Task: find the pressure at which the elastic constant C12 of SrO (rock salt) reaches 68 GPa, within 1 GPa. Each trial is a PBEsol calculation in VASP 6.6.1. Keep in mind that calculations are possible at 0, 3, 6, 9 and 12 GPa only.

A first calculation at 0 GPa yields 48 GPa. Since the starting setting was an extreme one and its result came out too low, the search can only move in one direction. Trying 6 GPa gives 58 GPa. Taking a straight line through the last two points, the target falls at about 12.0 GPa. Running at the nearest setting, 12 GPa, gives 68 GPa. This result lies within the tolerance, and the search ends here.